Screening zirconium vacancies by defect formation energy

This part records a search among 8 zirconium vacancies for a defect formation energy of 3.47 eV, within 0.20 eV. Each candidate was calculated on its own with PET-OMat-S in UPET 0.3.1. For reference, this table shows the outward shift of the neighbours of each candidate from earlier calculations.

| candidate | crystal structure | defect | mean outward shift of neighbours (Å) |
|---|---|---|---|
| Zr | hcp | Zr vacancy, cell of 35 atoms | 0.00 |
| ZrHfC2 | P4/mmm | Zr vacancy, cell of 31 atoms | 0.11 |
| ZrN | NiAs type | Zr vacancy, +1.5% biaxial strain in the (0001) plane, cell of 35 atoms | 0.12 |
| CaLi2ZrAs4 | P4mm | Zr vacancy, cell of 31 atoms | 0.02 |
| Zr2PtIr3Si4 | P-4m2 | Zr vacancy, cell of 29 atoms | 0.00 |
| Zr3GeO8 | I-42m | Zr vacancy (4-fold site), cell of 23 atoms | 0.04 |
| ZrCo2Si2 | Fmmm | Zr vacancy, −1% biaxial strain in the (110) plane, cell of 24 atoms | 0.00 |
| Zr4CN3 | C2/m | Zr vacancy (next to 2 C and 4 N), cell of 31 atoms | 0.11 |

Among zirconium vacancies, the earlier calculations mostly pair a larger outward shift of the neighbours with a higher defect formation energy. I applied this rule only to zirconium vacancies when choosing the next candidate.

1. First I calculated the Zr vacancy in ZrN and got 4.01 eV.
2. The value lies above the target, so I went on to the Zr vacancy in ZrHfC2, whose outward shift of the neighbours is smaller (0.11 Å). It gave 8.77 eV.
3. Here the Zr vacancy in ZrHfC2 went the wrong way, contrary to the rule of thumb. Clearly more than the outward shift of the neighbours matters, and I went on from there. Since the result was too high, the next candidate needed a smaller outward shift of the neighbours. I chose the Zr vacancy in Zr3GeO8, with 0.04 Å, and got 16.08 eV.
4. The Zr vacancy in Zr3GeO8 did not follow the rule of thumb: its result moved away from the target. So the outward shift of the neighbours is only part of the picture, and the search continued. To bring the value down, I turned to a crystal with a smaller outward shift of the neighbours. That was the Zr vacancy in Zr2PtIr3Si4, at 0.00 Å, which gave 3.44 eV.

This crystal is the one I was looking for, so the search ends here.